# Search over biaxial strain in the (001) plane for a set volume per atom in Li6AsClO5 (F-43m)

Target: a volume per atom of 11.50 Å³ for Li6AsClO5 (F-43m), within 0.02 Å³. The setting varied is biaxial strain in the (001) plane, and each run uses PBEsol in Quantum ESPRESSO. Calculations are restricted to 0, +0.75, +1.5 and +2.25 %, with no values in between.

A first run at 0 % yields 11.37 Å³. Because stretching a crystal usually gives it more volume, a value that is too low points towards +1.5 %. That setting yields 11.56 Å³. A linear estimate from the last two runs puts the target near +1.03 %. The closest setting available, +0.75 %, gives 11.47 Å³. No setting meets the target. +0.75 % and +1.5 % are neighbours, and 11.50 Å³ lies between their results, but neither is within the tolerance. The closest is +0.75 %, at 11.47 Å³. A straight line between the two reaches 11.50 Å³ at about +1.00 %.

All runs described above are listed below in the order in which they were carried out.

| strain (%) | volume per atom (Å³) |
|---|---|
| 0 | 11.37 |
| 1.5 | 11.56 |
| 0.75 | 11.47 |